Minimum direct gap of YTaO4 (P2_1) as a function of biaxial strain in the (001) plane

The target is a minimum direct gap of 5.072 eV for YTaO4 (P2_1), to within 0.010 eV. The setting varied is biaxial strain in the (001) plane, and each run uses HSE06@PBE in GPAW 26.7.0. Relaxed structures served as input, obtained beforehand with PBEsol. Runs exist for 0, +0.8, +1.6 and +2.4 % only.

At 0 %, the starting point, the result is 5.246 eV. Too high a value at the very first setting, which lies at one end of the range, leaves settings on one side only. Of these, +0.8 % is tried next and gives 5.173 eV. A straight line through the last two runs reaches the target at about +1.91 %. The nearest available setting is +1.6 %, which gives 5.106 eV. The direction was right but the step too small. At +2.4 %, further on, the result is 5.048 eV. Between +1.6 % and +2.4 %, which are neighbours among the available settings, the result passes through 5.072 eV, yet neither run lands within the tolerance. The search ends with +2.4 % as the closest, at 5.048 eV. Interpolating linearly gives about +2.07 %.